Selecting one of the crystals of space group Cmmm that contain antimony by its shear modulus

A shear modulus of 16.00 GPa, within 3.00 GPa, is sought among 8 crystals of space group Cmmm that contain antimony. Candidates are calculated one after another with MACE-MPA-0 in MACE.

For each candidate, the mean nearest-neighbour distance was calculated earlier. These values appear below.

```
candidate  mean nearest-neighbour distance (Å)
K3TaSb2O9                                2.175
Ba4BiSb                                  3.606
TaSbO4                                   2.053
BiSbO4                                   2.070
Sr4BiSb                                  3.443
MgSb2O6                                  1.976
BiSbS2O2                                 2.331
ScSbO4                                   2.020
```

In crystals of space group Cmmm that contain antimony, the mean nearest-neighbour distance and the shear modulus mostly move in opposite directions, as earlier results show. Those with a larger mean nearest-neighbour distance thus tend to have a lower shear modulus. This guided the search. First, Ba4BiSb is tried. It gives a shear modulus of 11.72 GPa. The result is below the target. So the next candidate has a smaller mean nearest-neighbour distance: Sr4BiSb, at 3.443 Å. It gives 17.86 GPa. The crystal meets the condition. The search took two runs.